My aim was a crystal with an electron affinity of 3.810 eV, within 0.030 eV, chosen from 10 films with (11-20) faces. I calculated each candidate's electron affinity in turn with LDA in CP2K. The geometries were relaxed beforehand, using r2SCAN.

The table below lists the band gap for every candidate, taken from earlier calculations.

| candidate | crystal structure | film | band gap (eV) |
|---|---|---|---|
| ScAl2InN4(11-20) | P3m1 | 8.3 Å | 1.46 |
| Mg2PCl(11-20) | P-6m2 | 13.4 Å | 1.03 |
| CdPbTeSe(11-20) | R3m | 6.4 Å | 1.54 |
| ScTlS2(11-20) | P6_3/mmc | 3.7 Å | 2.42 |
| GeSn5C4(11-20) | R3m | 3.7 Å | 0.76 |
| CdPbSeS(11-20) | R3m | 6.1 Å | 1.38 |
| MgCdS2(11-20) | P3m1 | 4.1 Å | 2.79 |
| Al2InBP4(11-20) | P3m1 | 9.4 Å | 0.91 |
| ZnGeN2(11-20) | R3m | 9.6 Å | 0.33 |
| Cd2SeS(11-20) | P3m1 | 4.2 Å | 2.26 |

Earlier results for films with (11-20) faces show that those with a larger band gap mostly have a smaller electron affinity, and I used this to guide my choice.

The first candidate is CdPbTeSe(11-20), and its electron affinity comes out as 3.604 eV.

That is too low, so next comes a crystal with a smaller band gap: CdPbSeS(11-20), with 1.38 eV. It gives 3.827 eV.

So this is the crystal the search was meant to find.